To identify which of 8 crystals that contain silicon has a minimum direct gap of 0.7 eV, within 0.1 eV, candidates are calculated singly with PBEsol+D3(BJ) in VASP. Each candidate is listed below with its mean atomic mass, which is already known.

| candidate | structure | mean atomic mass (u) |
|---|---|---|
| SiGeO4 | I4_1md | 27.5 |
| SiGe2C3 | P3m1 | 34.9 |
| Mg3ZnSi2O8 | R-3m | 23.0 |
| Si2PbC3 | Imm2 | 49.9 |
| SrAlSiH | P3m1 | 35.9 |
| SiC | P6_3mc | 20.0 |
| Si3N4 | P6_3/m | 20.0 |
| SiO2 | I-4 | 20.0 |

The choice of candidates follows a trend seen in earlier results for crystals that contain silicon, where a higher mean atomic mass mostly goes with a smaller minimum direct gap. The calculation for SiO2, chosen first, gives a minimum direct gap of 5.9 eV. The result is too high. The next candidate, Si2PbC3, has a higher mean atomic mass (49.9 u) and gives 0.7 eV. This matches the target within the tolerance, so this crystal is the one sought.